The aim was to find the biaxial strain in the (001) plane that brings the maximum zone-centre phonon frequency without LO shift of Rb2S (antifluorite) to 157 cm⁻¹, within a tolerance of 1 cm⁻¹, on the basis of r2SCAN calculations carried out in VASP. Runs can be carried out only at -3, -2, -1 and 0 %, with no intermediate settings.

The search starts at 0 % with a result of 148 cm⁻¹. With the first run placed at one end of the range of settings and its result too low, all remaining candidates lie on a single side. Among them, -1 % comes next, and it gives 152 cm⁻¹. A straight line through the last two runs reaches the target at about -2.2 %. The nearest available setting is -2 %, which gives 157 cm⁻¹. This value is within the tolerance, so the search ends after three runs.